Our task is to find, among 9 crystals that contain nitrogen, a crystal with a volume per atom of 9.1 Å³, within 0.3 Å³. Each candidate gets its own LDA calculation in SIESTA. The table gives the mean atomic mass of each candidate, which we know from the start:

```json
[
  {"candidate": "CsRbW4N12", "structure": "F-43m", "mean atomic mass (u)": 62.3},
  {"candidate": "Zr2Ti4NbN7", "structure": "R-3m", "mean atomic mass (u)": 40.3},
  {"candidate": "Ta2W2CN3", "structure": "Cm", "mean atomic mass (u)": 98.0},
  {"candidate": "Cu2IrReN6", "structure": "R-3", "mean atomic mass (u)": 59.0},
  {"candidate": "Hf4CN", "structure": "P2/c", "mean atomic mass (u)": 123.3},
  {"candidate": "Si2GeN4", "structure": "P2_1/m", "mean atomic mass (u)": 26.4},
  {"candidate": "FeN", "structure": "zinc blende", "mean atomic mass (u)": 34.9},
  {"candidate": "LiCuPbN2", "structure": "P-4m2", "mean atomic mass (u)": 61.1},
  {"candidate": "Ga3AlN4", "structure": "C2/m", "mean atomic mass (u)": 36.5}
]
```

We lean on a trend from earlier results. In crystals that contain nitrogen, the ones with a higher mean atomic mass mostly show a larger volume per atom, and that tells us where to look.

1. We start with LiCuPbN2, and its volume per atom comes out at 12.6 Å³.
2. That lands too high. We choose FeN, which has a lower mean atomic mass of 34.9 u, and get 9.0 Å³.

Here we find it: this is the crystal we are after.